We want the biaxial strain in the (0001) plane at which the minimum direct gap of ScAgO2 (P6_3/mmc) comes to 2.51 eV, give or take 0.01 eV. Calculations with vdW-DF-cx in SIESTA should tell us. Keep in mind that the calculations can only be done at -1, -0.5, 0, +0.5 and +1 %.

First up is 0 %, giving 2.55 eV. Too high so far. One run is not enough to know which way to go, so a second one at +1 % follows, giving 2.59 eV. A straight line through the last two runs reaches the target at about -1.00 %. The nearest available setting is -1 %, which gives 2.50 eV. Done. At -1 % the result is 2.50 eV, close enough to 2.51 eV, and it took three runs.